This workflow searches 9 crystals that contain aluminium for a mean nearest-neighbour distance of 2.6522 Å, accepting results within 0.0300 Å. Each candidate is calculated in turn with PBE in VASP. Each candidate's mean atomic mass has already been determined and is shown in the following table.

```
candidate           mean atomic mass (u)
BaAl2SnO6 (R32)                       41
AlGa2In2Sb5 (Cm)                     100
ZnAlGa3CdO8 (Cm)                      39
AlN (zinc blende)                     20
Cs4NbAlBr12 (R-3m)                    89
AlB6Sb7 (Cm)                          67
YAl2InO6 (R32)                        35
Al3InB2N6 (P3m1)                      25
Al3InAsP3 (Pmm2)                      45
```

In earlier results for crystals that contain aluminium, crystals whose mean atomic mass is higher mostly have a mean nearest-neighbour distance that is larger as well. This trend steers the search. We begin with Al3InB2N6, which gives 1.7556 Å. The result lies below the target. We therefore move to a higher mean atomic mass and try Cs4NbAlBr12 (89 u), which gives 2.7877 Å. Since the value is too high, AlB6Sb7 is tried next because of its lower mean atomic mass of 67 u. Its result is 2.3164 Å. The search ends here without a match. On the basis of the results so far and the rule guiding the search, the wanted crystal should have a mean atomic mass between 67 u and 89 u, but none of the candidates not yet calculated falls in that range. The closest result was that of Cs4NbAlBr12, at 2.7877 Å.